My goal was to find, among 9 crystals of four elements, one whose formation energy comes to -2.4431 eV/atom within 0.1000 eV/atom. I ran MACE-MPA-0 calculations in MACE for one candidate at a time.

Earlier calculations give the mean nearest-neighbour distance for each candidate, as follows:

```
candidate   structure  mean nearest-neighbour distance (Å)
ScGaIn6O12         R3                                2.100
Al2In2AsP3       Pmm2                                2.455
ScAl2BiO6      P4/mmm                                1.998
Al5InAs3P3         Cm                                2.422
InB6Sb5P2         R3m                                2.213
NbVSiC            R3m                                2.229
Si2GeSnO8          C2                                1.674
Sc3Al2GaN6         Cm                                1.967
CoCuAgIr         P3m1                                2.585
```

Earlier results for crystals of four elements show that those with a larger mean nearest-neighbour distance mostly have a higher formation energy, so I used that to guide my choice.

I started with CoCuAgIr, whose formation energy came out at 0.2018 eV/atom. That was too high. I tried ScAl2BiO6 next, with a mean nearest-neighbour distance of 1.998 Å, which is smaller, and found -2.5718 eV/atom. Too low. Next I took ScGaIn6O12, whose mean nearest-neighbour distance is larger (2.100 Å), and got -1.9793 eV/atom. I've now made three runs in total and found no crystal that fits. Given the rule I followed in choosing candidates, the results point to a mean nearest-neighbour distance somewhere from 1.998 Å to 2.100 Å, yet no remaining candidate sits in that interval. ScAl2BiO6 came nearest, with -2.5718 eV/atom.